The aim was an ionisation energy of 6.140 eV for Zr2Hf2Se3S5 (single layer), within 0.020 eV, by varying the biaxial strain in its plane. Calculations used PBE in CP2K. Only -1.5, 0, +1.5 and +3 % are available as settings for the runs.

We started at +1.5 %. This gives 6.277 eV. Since the result is too high, we tried 0 % to see the trend. It gives 6.147 eV. The result is close enough to 6.140 eV, so no further runs were needed.